Crystals that contain selenium with a prescribed band gap

Search among 9 crystals that contain selenium for a band gap of 0.74 eV, within 0.04 eV. Each candidate is calculated separately with PBE, using GPAW 26.7.0. The geometries come from an earlier relaxation with LDA. The candidates, with their known mean atomic mass:

| candidate | mean atomic mass (u) |
|---|---|
| Cs2RbTaSe8 (I-42m) | 97.00 |
| Hg4TeSe3 (Cm) | 145.86 |
| CdSe (wurtzite) | 95.69 |
| Zn4Se3S (P-43m) | 66.31 |
| Sn2Pb2Te2SeS (P4/mmm) | 127.26 |
| In2Se3 (P6_1) | 93.31 |
| Zn5CdTe3Se3 (Cm) | 88.25 |
| Zn5CdTe2Se3S (Cm) | 80.29 |
| Sn4Se3S5 (R3m) | 72.67 |

Within crystals that contain selenium, earlier results show that candidates with a higher mean atomic mass mostly have a smaller band gap. The next candidate is chosen accordingly.

1. We start with Sn2Pb2Te2SeS. The result is 0.00 eV.
2. Too low. Next is a crystal with a lower mean atomic mass, namely In2Se3 (93.31 u), which gives 1.08 eV.
3. The linear estimate from the last two results is a mean atomic mass of about 104.00 u. The closest remaining candidate is Cs2RbTaSe8, at 97.00 u, which gives 0.62 eV.
4. Since the value is below the target, we move to a lower mean atomic mass and take CdSe, whose mean atomic mass is 95.69 u. The result is 0.73 eV.

The result is within the tolerance, so this is the crystal that was looked for.